# Which of the point defects in crystals that contain oxygen has the wanted maximum gap near the Fermi level

The search covers 12 point defects in crystals that contain oxygen and seeks a maximum gap near the Fermi level of 2.353 eV, within 0.070 eV. Each step is one PBEsol calculation in GPAW 26.7.0. Known changes in volume per atom of the candidates, from earlier calculations:

```
candidate,crystal structure,defect,change in volume (%)
GeO2,Pnnm,"F-doped, −1% biaxial strain in the (100) plane, cell of 24 atoms",2.5
NaFeO2,P4_12_12,"Ni-doped, cell of 32 atoms",-0.6
W3MoO12,Pmm2,"V-doped, cell of 32 atoms",-0.6
K5NaSb2O8,P2,12.5% N,2.2
ScAlO3,R3c,25% Pb,10.7
SiGeO4,Cmmm,"F-doped, cell of 24 atoms",4.1
Ta3VO10,Pm,10% F,2.0
HfGeO4,Pmn2_1,"V-doped, cell of 24 atoms",-3.0
InAgO2,R-3m,25% Mg,-4.3
Cu2O,Pn-3m,"Mg-doped, cell of 24 atoms",2.1
SiGeN2O,Cc,"F-doped, cell of 30 atoms",2.1
ZrO2,P4_2/nmc,"P-doped, cell of 24 atoms",8.3
```

Earlier results for point defects in crystals that contain oxygen show that those with a larger change in volume per atom mostly have a larger maximum gap near the Fermi level. This guides the choice. Starting with V-doped W3MoO12, the calculation gives 0.384 eV. The value falls short of the target, so the choice moves to a larger change in volume per atom. ScAlO3 with 25% Pb (10.7 %) gives 2.375 eV. The search is over: this is the crystal sought. Total: two runs.